## Selection of crystals of space group P-4m2 by Young's modulus

The objective is to find, among 13 crystals of space group P-4m2, a crystal whose Young's modulus is 325.36 GPa within 20.00 GPa. Each candidate is calculated separately with LDA in SIESTA 5.4.2. The candidates and their volume per atom, as obtained in earlier calculations, are listed in the table below.

\begin{tabular}{lr}
\hline
candidate & volume per atom (Å³) \\
\hline
Ga2SbAs & 25.3 \\
Cu2BrCl & 19.6 \\
AlBN2 & 7.9 \\
GaBP2 & 15.3 \\
Al2AsP & 21.3 \\
GePbC2 & 14.7 \\
B2AsP & 12.5 \\
B2PN & 8.5 \\
Ga2AsP & 21.2 \\
In2BiSb & 35.6 \\
GeSnPb2 & 34.3 \\
FeCoTe2 & 20.1 \\
SiC3 & 7.9 \\
\hline
\end{tabular}

Among crystals of space group P-4m2, a larger volume per atom has in earlier results mostly gone with a lower Young's modulus. The choice of candidates is guided accordingly.

A first calculation, for In2BiSb, gives 47.18 GPa. To raise the result, the next crystal has a smaller volume per atom: Al2AsP, at 21.3 Å³. Its calculation gives 111.08 GPa. The result lies below the target, so B2AsP is taken next because of its smaller volume per atom of 12.5 Å³. It gives 328.75 GPa. The crystal sought has thus been found after three runs.